Using MACE-MPA-0 in MACE, the biaxial strain in the (0001) plane was adjusted from run to run to bring the volume per atom of MgZn2CdS4 (P3m1) to 22.558 Å³, within 0.020 Å³. The available settings are limited to -0.5, 0, +0.5 and +1 %.

Run 1 is at 0 % and gives 22.418 Å³. The value so far is too low. Since stretching a crystal usually gives it more volume, the next run used +1 %, which gave 22.699 Å³. The last two runs, joined by a straight line, point to about +0.50 %. Taking the nearest available setting, +0.5 %, gives 22.559 Å³. This meets the target within the tolerance, and the search finished after three runs.

For reference, the runs are summarised below in the order in which they were performed.

| strain (%) | volume per atom (Å³) |
|---|---|
| 0 | 22.418 |
| 1 | 22.699 |
| 0.5 | 22.559 |